Among 9 crystals of space group Pmn2_1, the search is for a crystal with a formation energy of -2.54 eV/atom, within 0.08 eV/atom, and the candidates are taken one by one and calculated with r2SCAN+rVV10 using the unnamed code. Previous calculations supply the mean nearest-neighbour distance of all candidates considered here, which are listed in the following table.

| candidate | mean nearest-neighbour distance (Å) |
|---|---|
| NiSnSb | 2.540 |
| CuSnSb | 2.579 |
| Ge2SeS | 2.479 |
| Sn2SeS | 2.687 |
| RuTeSe | 2.514 |
| NiIrSi2 | 2.344 |
| WMoO6 | 1.768 |
| TiV2WO10 | 1.736 |
| NiPdSi2 | 2.332 |

The choice of candidates is guided by earlier results for crystals of space group Pmn2_1, in which the formation energy is mostly higher where the mean nearest-neighbour distance is larger.

1. The first candidate is CuSnSb, and its formation energy is calculated to be 0.07 eV/atom.
2. Since this is too high, a crystal with a smaller mean nearest-neighbour distance is taken next: TiV2WO10, with a mean nearest-neighbour distance of 1.736 Å, which gives -2.50 eV/atom.

The search therefore ends with this crystal, which matches the target of -2.54 eV/atom after two runs.